**Selection among crystals of three elements by minimum direct gap**

This section searches 17 crystals of three elements for a minimum direct gap of 5.396 eV within 0.200 eV, calculating one candidate after another with HSE06 in the unnamed code. The atomic positions and cell shapes come from an earlier relaxation with PBEsol. Known mean atomic mass of the candidates:

```json
[
  {"candidate": "MgSiO3 (R3c)", "mean atomic mass (u)": 20},
  {"candidate": "NbTlO3 (Pbcm)", "mean atomic mass (u)": 69},
  {"candidate": "HfSi2O6 (C2)", "mean atomic mass (u)": 37},
  {"candidate": "Si3SnO8 (R3m)", "mean atomic mass (u)": 28},
  {"candidate": "MnAl2O4 (spinel)", "mean atomic mass (u)": 25},
  {"candidate": "ScNbO4 (P-4m2)", "mean atomic mass (u)": 34},
  {"candidate": "Rb2SnCl6 (Fm-3m)", "mean atomic mass (u)": 56},
  {"candidate": "AgAuI2 (P3m1)", "mean atomic mass (u)": 140},
  {"candidate": "TiNiSn (half-Heusler)", "mean atomic mass (u)": 75},
  {"candidate": "ZrSiO4 (P4/nbm)", "mean atomic mass (u)": 31},
  {"candidate": "Hf3GeO8 (P-4m2)", "mean atomic mass (u)": 61},
  {"candidate": "TiSi2O6 (C222)", "mean atomic mass (u)": 22},
  {"candidate": "SnSiO4 (F-43m)", "mean atomic mass (u)": 35},
  {"candidate": "HfTiO4 (Cmmm)", "mean atomic mass (u)": 48},
  {"candidate": "HgCdSe2 (P3m1)", "mean atomic mass (u)": 118},
  {"candidate": "TaVO5 (P2/m)", "mean atomic mass (u)": 45},
  {"candidate": "TiSi3O8 (R3m)", "mean atomic mass (u)": 22}
]
```

Among crystals of three elements, a higher mean atomic mass has in earlier results mostly gone with a smaller minimum direct gap. The choice of candidates follows this rule.

TaVO5 is calculated first. Its minimum direct gap is 2.287 eV.

The result falls short of the target. The next candidate has a lower mean atomic mass: MgSiO3 (20 u), giving 7.487 eV.

From a straight line through the two latest results, the mean atomic mass sought is about 30 u, so ZrSiO4, whose mean atomic mass of 31 u is nearest among those remaining, is calculated next. It gives 5.312 eV.

This is the crystal sought. The search is complete after three runs.